Search among films with (110) faces for a wanted ionisation energy

We searched 14 films with (110) faces for one with an ionisation energy of 4.79 eV, within 0.10 eV, calculating the ionisation energy of each candidate in turn with PBE in Quantum ESPRESSO. The table below gives the band gap for each candidate, taken from calculations made earlier.

| candidate | crystal structure | film | band gap (eV) |
|---|---|---|---|
| V2Cd2O7(110) | C2/m | 11.1 Å | 2.617 |
| AlSb(110) | zinc blende | 15.4 Å | 0.606 |
| MgSiN2(110) | I-42d | 8.2 Å | 2.462 |
| Ba2CaOsO6(110) | Fm-3m | 6.0 Å | 0.162 |
| InSb(110) | zinc blende | 18.8 Å | 0.251 |
| KAg3Se2(110) | C2/m | 8.5 Å | 1.883 |
| Ca4ZnO5(110) | I4/m | 10.6 Å | 2.234 |
| AlN(110) | rock salt | 10.1 Å | 1.030 |
| B7As2P5(110) | – | 11 Å, As at the surface | 0.346 |
| AgGaS2(110) | I-42d | 8.2 Å | 1.586 |
| Sc4InN5(110) | I4/mmm | 6.8 Å | 1.041 |
| GaSb(110) | zinc blende | 4.4 Å | 0.918 |
| SiS2(110) | I-42d | 10.0 Å | 2.454 |
| Pb6Te2SeS3(110) | P2/m | 11.5 Å | 0.525 |

Earlier results for films with (110) faces showed that those with a larger band gap mostly had a higher ionisation energy, and this guided the choice of candidates. First, KAg3Se2(110) was calculated, giving an ionisation energy of 5.00 eV. With the result too high, we chose AgGaS2(110), whose band gap of 1.586 eV was smaller. Its calculation gave 5.96 eV. Against expectation from the rule of thumb, the value for AgGaS2(110) moved away from the target, so other factors besides band gap played a part. The search was continued. Because the last result was too high, AlSb(110), with a smaller band gap of 0.606 eV, was calculated next and gave 4.81 eV. This crystal met the requirement, and no further candidates were checked.